Which of 11 crystals with the fluorite structure has a lattice parameter a of 6.471 Å, within 0.080 Å? I calculated the lattice parameter a for one candidate at a time, using PW91 in SIESTA. The mean atomic mass of each candidate is already known and is listed below.

| candidate | mean atomic mass (u) |
|---|---|
| CrSi2 | 36 |
| TiH2 | 17 |
| HfH2 | 60 |
| SrBr2 | 82 |
| LaH2 | 47 |
| SrF2 | 42 |
| LuH2 | 59 |
| IrSn2 | 143 |
| VH2 | 18 |
| ScH2 | 16 |
| CoSi2 | 38 |

For crystals with the fluorite structure, earlier results show a larger lattice parameter a mostly in those with a higher mean atomic mass. The search follows this.

The first candidate is CrSi2, with a lattice parameter a of 5.732 Å. The result is below the target, so I took HfH2, with a higher mean atomic mass of 60 u. It gives 4.727 Å. Contrary to expectation from mean atomic mass, the result for HfH2 lies further from the target. The search continues with another candidate. Since the value is too low, the next choice is IrSn2, whose mean atomic mass is higher at 143 u. The result is 6.461 Å. This is the crystal I was looking for, so the search ends here.